**Adjusting the strain along [0001] under uniaxial stress to set the density of LuFe6Si3Ge3 (P-6m2)**

Using SevenNet-l3i5 in SevenNet 0.13.0, we look for the strain along [0001] under uniaxial stress that gives LuFe6Si3Ge3 (P-6m2) a density of 7.761 g/cm³, within 0.006 g/cm³. Only a discrete set of settings can be examined here, namely 0, +0.8, +1.6 and +2.4 %.

We begin at 0 % and obtain 7.882 g/cm³. It helps here to recall that stretching a crystal usually lowers its density. The value obtained so far is too high, so the next run uses +0.8 %, on the side this indicates, and yields 7.844 g/cm³. A straight line through the last two runs reaches the target at about +2.55 %. The nearest setting available is +2.4 %, which gives 7.764 g/cm³. This lies within the tolerance of the target, so the search ends after three runs.